**Finding a target density among crystals that contain rhenium**

Using GPAW with LDA, we calculate the density of 15 crystals that contain rhenium one at a time, until one reaches 22.33 g/cm³ within 0.60 g/cm³.

The table below lists the mean atomic mass of each candidate, which is already known.

| candidate | structure | mean atomic mass (u) |
|---|---|---|
| ReSeS | P-6m2 | 99.1 |
| ReSi | P2_13 | 107.1 |
| Os7Re | P-6m2 | 189.7 |
| ReB3 | R-3m | 54.7 |
| ReMoSe2C2 | P2/m | 77.4 |
| Ga2Re | P6_3/mmc | 108.6 |
| Re2B | I4/mcm | 127.7 |
| ReSeS | P6_3mc | 99.1 |
| Pt9Re | P-6m2 | 194.2 |
| ReO3 | ReO3 type | 58.6 |
| ReWMoO9 | P3m1 | 50.8 |
| NbReS4 | P-6m2 | 67.9 |
| Re2WO9 | P-3m1 | 58.4 |
| NbReB4 | P-6m2 | 53.7 |
| Ti2FeRe | P4/mmm | 84.4 |

Earlier results for crystals that contain rhenium show that those with a higher mean atomic mass mostly have a higher density. We use this to guide the choice of candidates.

The first candidate is ReMoSe2C2, and its density comes out as 8.63 g/cm³. The result is below the target. We therefore choose a candidate with a higher mean atomic mass, namely Pt9Re at 194.2 u, and obtain 21.92 g/cm³. This crystal is the one we were looking for, so the search ends here.